### The in-plane stress of Rh3Pb2S2 (R-3m) as a function of biaxial strain in the (0001) plane: locating the target

The question for Rh3Pb2S2 (R-3m) is at which biaxial strain in the (0001) plane its in-plane stress reaches 1.69 GPa, within 0.30 GPa. We are answering it with PBEsol calculations in VASP. We can carry out the calculations at -1.6, -0.8, +0.8 and +1.6 %, and at no other settings.

First up is the run at -0.8 %, which gives -1.77 GPa. So far the result is too low. Since more stretching needs more tensile stress, we moved to +0.8 % next, and that gave 1.57 GPa. That is within the tolerance, so the search ends here after two runs.